At which biaxial strain in the (001) plane does the mean nearest-neighbour distance of Mn3SnC (Pm-3m) come to 2.117 Å, within 0.002 Å? Calculations with PBE in VASP 6.6.1 are used to answer this. No runs can be made at settings other than -2, -1, 0, +1 and +2 %.

Starting at +1 %, the result is 2.110 Å. The value so far is too low. Since stretching a crystal usually moves its atoms apart, the next setting is +2 %, which gives 2.116 Å. The result lies close enough to the target of 2.117 Å, so no further run is needed.